Using PBEsol in VASP 6.6.1, I searched for the pressure at which LiLaTi2O6 (I-42m) has a minimum direct gap of 2.206 eV, within 0.007 eV. I can only run the calculation at the following settings: 0, 3, 6 and 9 GPa.

At 0 GPa, the first run gives 2.115 eV. At the extreme setting used first, the result was too low. I therefore turned to the remaining side and ran 3 GPa, which gives 2.160 eV. The linear estimate from the last two runs is about 6.1 GPa. I used 6 GPa, the nearest setting available, and it gives 2.207 eV. The result meets the target of 2.206 eV within the tolerance, so the search ends after three runs.